For 8 crystals of space group C2, the aim was to find one with a band gap of 3.8 eV, within 0.1 eV. The band gap was obtained one candidate at a time, with PBE in CP2K. Before these calculations, the structures were relaxed with PBEsol. The following table lists the mean atomic mass of each candidate, as already known:

| candidate | mean atomic mass (u) |
|---|---|
| ScIn3Si4O14 | 32.99 |
| Hf2Si3PbN8 | 54.32 |
| Al2B3N5 | 15.64 |
| Ga2CdSe2S2 | 67.70 |
| Si3CO8 | 18.69 |
| Mg2ZnCdW4O16 | 50.74 |
| TiSi3O8 | 21.68 |
| Ge2CO6 | 28.14 |

For crystals of space group C2, a higher mean atomic mass has been found in earlier results to go mostly with a smaller band gap. The choice was guided by this.

For ScIn3Si4O14, the first candidate, the band gap came out as 3.3 eV. Too low, so the search moved to a lower mean atomic mass, choosing Ge2CO6 at 28.14 u. It gave 3.8 eV. This agrees with the target of 3.8 eV within the tolerance, and the search was concluded with this crystal. In total, two runs were made.